Which of 10 crystals of two elements has a Debye temperature of 333.50 K, within 20.00 K? Candidates were calculated one at a time using MACE-MPA-0 in MACE. Values of volume per atom for all candidates, taken from previous calculations, were as follows.

| candidate | volume per atom (Å³) |
|---|---|
| LuMg (CsCl type) | 26.01 |
| NiW (P4/mmm) | 13.41 |
| In4Au (I4_1/a) | 25.58 |
| Ta3Nb5 (Pmmm) | 18.31 |
| V13Cu3 (P4/mmm) | 13.00 |
| Co3Ru (Cmmm) | 11.81 |
| TiB (rock salt) | 11.38 |
| LaS (rock salt) | 25.38 |
| HfOs (CsCl type) | 17.23 |
| TiO2 (C2/m) | 12.31 |

For crystals of two elements, earlier results indicated that the Debye temperature was mostly lower where the volume per atom was larger. The search made use of this.

1. A first calculation for TiO2 returned 589.19 K.
2. Since the value exceeded the target, HfOs was chosen for its larger volume per atom of 17.23 Å³. The result was 328.14 K.

This crystal fulfilled the target, 333.50 K, and the search ended after two runs.